Task: find the biaxial strain in the (0001) plane at which the minimum direct gap of TlPt2S3 (P-3m1) reaches 1.644 eV, within 0.010 eV. Each trial is an HSE06@PBE calculation in GPAW. Before these calculations, the structures had been relaxed with another method, PBE. Keep in mind that calculations are possible at -1.5, -0.75, 0, +0.75 and +1.5 % only.

A first calculation at 0 % yields 1.695 eV. The value is too high. One run alone does not tell the direction, so we try +0.75 % next and get 1.641 eV. Since this is within the tolerance, no further runs are needed. In total the search took two runs. Exactly 1.644 eV corresponds, by interpolation between the runs, to about +0.708 %.